We searched for the biaxial strain in the (001) plane at which the Fermi velocity of Co3Ag (Pmmm) equals 2.702 ×10⁵ m/s to within 0.010 ×10⁵ m/s. All runs used PBEsol as implemented in VASP 6.6.1. The calculations are limited to -3, -1.5, 0, +1.5 and +3 %.

At +3 %, the first calculation gave 2.845 ×10⁵ m/s.

The search began at an extreme setting. That run gave a value above the target. All remaining candidates therefore lie on one side. The next run, at 0 %, gives 2.696 ×10⁵ m/s. This lies within the tolerance of the target value. No further runs are needed.